The task is to find the biaxial strain in the (0001) plane at which BaTiO3 (R3m) has a volume per atom of 12.340 Å³, to within 0.050 Å³. The calculations use vdW-DF-cx in SIESTA. The data set covers the settings -2.4, -1.2, 0, +1.2 and +2.4 % and no others.

We begin at 0 %, where the calculation gives 12.816 Å³. The value so far is too high. Since stretching a crystal usually gives it more volume, the next setting to try is -1.2 %, which gives 12.561 Å³.

The last two results, joined by a straight line, reach the target at about -2.2 %. Taking the nearest available setting, -2.4 %, gives 12.316 Å³. Since this lies within the tolerance, the search is finished.